Sought is a crystal among 11 indium-doped crystals that contain germanium whose change in volume per atom is 2.6 % (within 0.1 %). Candidates are calculated one after the other with PBE, using the unnamed plane-wave code. Values of distance to the site's neighbours, known for each candidate from previous calculations, are summarised in the following table.

```
candidate,crystal structure,defect,mean distance to neighbours (Å)
Si2GeSn,Pm,"In-doped, +1.5% biaxial strain in the (010) plane, cell of 32 atoms",2.600
Si2Ge,Cm,"In-doped, cell of 24 atoms",2.569
Si2Ge13Sn,P3m1,"In-doped, cell of 48 atoms",2.687
Si8GeC7,Pm,"In-doped, cell of 32 atoms",2.203
Si3GeSnC3,P3m1,"In-doped, cell of 32 atoms",2.690
Ti2Ta2Si3Ge,Pm,"In-doped, cell of 32 atoms",2.828
Co2Ni2Si7Ge,Fmm2,"In-doped, cell of 24 atoms",2.509
Ge3Sn,R3m,"In-doped, cell of 28 atoms",2.725
LaIrGe3,I4mm,"In-doped, cell of 25 atoms",2.604
Si3Ge2,C2/m,"In-doped, cell of 40 atoms",2.576
Zn2SiGeAs4,I-4,"In-doped, cell of 32 atoms",2.620
```

The candidates were chosen with the help of a trend seen in earlier results for indium-doped crystals that contain germanium: where the distance to the site's neighbours is larger, the change in volume per atom is mostly smaller.

The search is started with In-doped Ti2Ta2Si3Ge. Its change in volume per atom is found to be 1.3 %. The result is below the target. In-doped Zn2SiGeAs4, whose distance to the site's neighbours is smaller (2.620 Å), is calculated next, and 2.0 % is obtained. Following a straight line through the last two results, a distance to the site's neighbours of about 2.442 Å should fit. In-doped Co2Ni2Si7Ge, with 2.509 Å, is the nearest remaining and gives 3.3 %. Fitting a straight line to the last two results gives a distance to the site's neighbours of about 2.569 Å. So In-doped Si2Ge is next, at 2.569 Å. Its result is 2.6 %. This crystal is therefore the one that was sought, and the search ends after four runs.